**HgPt5P (P4/mmm) with the biaxial strain in the (001) plane varied to match a required mean nearest-neighbour distance**

Using PBE in VASP 6.6.1, we searched for the biaxial strain in the (001) plane at which the mean nearest-neighbour distance of HgPt5P (P4/mmm) equalled 2.604 Å within 0.003 Å. The available settings were 0, +1.2, +2.4 and +3.6 %, and no calculations were made between or beyond them.

Starting at 0 %, we found 2.548 Å. At this stage the value was too low. It is known that stretching a crystal usually moves its atoms apart. The search therefore continued with +1.2 %, and the result was 2.567 Å. A straight line through the last two runs reached the target at about +3.5 %. The nearest available setting was +3.6 %, which gave 2.605 Å. This fell within the tolerance, so the search was complete after three runs.